Question: at which pressure does the mean nearest-neighbour distance of Rh (fcc) reach 2.6308 Å, within 0.0020 Å? Calculations with PET-OMAD-S in UPET 0.3.1 are used to answer it. For this search, runs are limited to 0, 5, 10 and 15 GPa.

At 0 GPa, the first calculation yields 2.6713 Å. 5 GPa is chosen next because the value so far is too high and pressure usually brings the atoms closer together. It gives 2.6546 Å. Fitting a straight line to the last two results puts the target near 12.1 GPa. The run is made at 10 GPa, the nearest available setting, and gives 2.6418 Å. The last two runs define a straight line that meets the target at about 14.3 GPa. At 15 GPa, the nearest setting available, the result is 2.6300 Å. With this result inside the tolerance of the target, the search is complete.

Below, the complete sequence of runs is given as a table, from first to last.

| pressure (GPa) | mean nearest-neighbour distance (Å) |
|---|---|
| 0 | 2.6713 |
| 5 | 2.6546 |
| 10 | 2.6418 |
| 15 | 2.6300 |